Among 9 films with (010) faces, one with an ionisation energy of 5.1 eV, within 0.1 eV, is sought. The ionisation energy is obtained with PBEsol+D3 in SIESTA, one candidate per run. The calculations use geometries relaxed earlier with PBEsol. For each candidate, the band gap from earlier calculations is given below.

\begin{tabular}{lrrr}
\hline
candidate & crystal structure & film & band gap (eV) \\
\hline
Al5As4P(010) & Cm & 8.0 Å & 1.105 \\
LiInF4(010) & Pbcn & 11.7 Å & 3.072 \\
MgZnCd2S4(010) & Cm & 10.0 Å & 2.379 \\
MgCd3S4(010) & P2\_1/m & 7.6 Å & 0.557 \\
Si2GeN4(010) & P2\_1/m & 5.9 Å & 1.628 \\
NaLiAl2Se4(010) & C222\_1 & 9.6 Å & 1.141 \\
Na2ZnSnO4(010) & C2/m & 7.9 Å & 0.625 \\
CaPbF4(010) & P2\_1/m & 7.5 Å & 4.693 \\
LiC(010) & Immm & 7.2 Å & 2.567 \\
\hline
\end{tabular}

For films with (010) faces, earlier results link a larger band gap with a higher ionisation energy in most cases. Candidates are picked on that basis.

Si2GeN4(010) is calculated first and gives 6.1 eV.

Since the value is above the target, a crystal with a smaller band gap is chosen next. This is MgCd3S4(010) (0.557 eV), which gives 5.1 eV.

With this result the target of 5.1 eV is met, and the search stops after two runs.